# Screening sheets that contain zirconium for a target work function

Sought here is a crystal among 14 sheets that contain zirconium with a work function of 4.8 eV, within 0.1 eV. Values come from PBE in GPAW, one candidate at a time. Listed below is the mean nearest-neighbour distance for each candidate, taken from earlier calculations.

```
candidate    mean nearest-neighbour distance (Å)
ZrHfVSe6                                    2.61
ZrWTe4                                      2.79
ZrWSe4                                      2.59
ZrSnSe4                                     2.71
ZrVS4                                       2.42
ZrTe5                                       2.90
ZrGeBi2Br2                                  2.84
ZrHfAs2Br2                                  2.69
Zr2TeSeS2                                   2.64
ZrTiTaSe6                                   2.61
ZrHfSn2Se8                                  2.70
ZrTiPTe2                                    2.67
ZrTiSn2S8                                   2.52
ZrHf3Te4Se4                                 2.75
```

Among sheets that contain zirconium, earlier results show that a larger mean nearest-neighbour distance mostly goes with a smaller work function, and the choice follows this.

The first candidate is ZrGeBi2Br2, and its work function comes out as 4.3 eV.

That is too low, so a crystal with a smaller mean nearest-neighbour distance is next: ZrHf3Te4Se4, whose mean nearest-neighbour distance is 2.75 Å. It gives 4.8 eV.

This crystal is the one sought, matching 4.8 eV. The search ends after two runs.